Selecting from crystals that contain copper by density

We look among 13 crystals that contain copper for one with a density of 9.013 g/cm³, within 0.300 g/cm³. The candidates are calculated one after the other with SevenNet-l3i5, using SevenNet.

The candidates, with their known mean atomic mass, are listed in the following table.

\begin{tabular}{lr}
\hline
candidate & mean atomic mass (u) \\
\hline
TiCoCuPt (Pmmm) & 91.4 \\
Zn2CuO3 (I4/mmm) & 40.4 \\
CoNiCuPd (Pmm2) & 71.9 \\
Al3CoCu (P3m1) & 40.7 \\
Cu4AgIr (Pm) & 92.4 \\
KCuCl2 (P4/mmm) & 43.4 \\
Ba2CuO2F (R-3m) & 64.9 \\
SrCuP (P6\_3/mmc) & 60.7 \\
NiCu2Sn (Heusler) & 76.1 \\
TiCu (P4/nmm) & 55.7 \\
MgCuO2 (P-6m2) & 30.0 \\
CoNiCu4Sn2 (Amm2) & 76.2 \\
LiScCu2O4 (P4/mmm) & 30.4 \\
\hline
\end{tabular}

The choice is guided by earlier results for crystals that contain copper, in which those with a higher mean atomic mass mostly have a higher density as well. The search begins with LiScCu2O4, for which the calculation gives 4.856 g/cm³. That is too low, so the next candidate is a crystal with a higher mean atomic mass: SrCuP, whose mean atomic mass is 60.7 u. It gives 4.798 g/cm³. The result for SrCuP moved away from the target, against the rule of thumb, so mean atomic mass is not all that counts. The search goes on. Since the value falls short of the target, the next candidate should have a higher mean atomic mass. This is Cu4AgIr, at 92.4 u, which yields 11.461 g/cm³. Assuming a straight line through the last two results gives an estimated mean atomic mass of 80.8 u. Of the candidates still open, CoNiCu4Sn2, with 76.2 u, is closest. It gives 9.220 g/cm³. Since this agrees with 9.013 g/cm³, the crystal sought has been found, after four runs.